Choice of a crystal among crystals that contain aluminium by Young's modulus

Of 10 crystals that contain aluminium, one is sought whose Young's modulus comes to 139.23 GPa, within 6.00 GPa. Each candidate is calculated in turn with PET-MAD-S 1.6 in UPET.

Each candidate's volume per atom, as found in earlier calculations, appears in the table below.

\begin{tabular}{lrr}
\hline
candidate & structure & volume per atom (Å³) \\
\hline
Al2GaBSb4 & P3m1 & 26.4 \\
Sc2Zr2Al3 & P6/mmm & 20.1 \\
Al5SbAs2P2 & P1 & 23.1 \\
Zr4Al2CN & P-3m1 & 16.9 \\
Al6InAs6P & Imm2 & 23.3 \\
ZnAl4Pd & R-3m & 17.3 \\
AlGa4InAs2P4 & Cm & 21.9 \\
Ti3AlGe & Pm-3m & 20.2 \\
AlIn2B5N8 & P3m1 & 8.6 \\
Nb6AlGa & P-4m2 & 17.4 \\
\hline
\end{tabular}

Earlier results for crystals that contain aluminium show that those with a larger volume per atom mostly have a lower Young's modulus. This guides the choice among the candidates.

First comes Ti3AlGe. Its Young's modulus is 78.41 GPa. Since the value lies below the target, Zr4Al2CN is chosen next for its smaller volume per atom of 16.9 Å³. It yields 231.13 GPa. By a linear estimate, the target lies at a volume per atom of about 18.9 Å³. The next candidate is Sc2Zr2Al3, nearest at 20.1 Å³, with a result of 136.15 GPa. The result lies within the tolerance, so this crystal is the one sought. The search took three runs.